We look for the biaxial strain in the (11-20) plane at which AlInAsP (R3m) has a mean nearest-neighbour distance of 2.401 Å, within 0.001 Å, and run LDA calculations in CP2K 2026.2 to find it. The data set contains runs at -0.8, 0, +0.8 and +1.6 % only.

Starting at 0 %, the calculation gives 2.412 Å. The value so far is too high. Since stretching a crystal usually moves its atoms apart, the search moves to −0.8 %, which gives 2.401 Å. With this result inside the tolerance, the search is complete.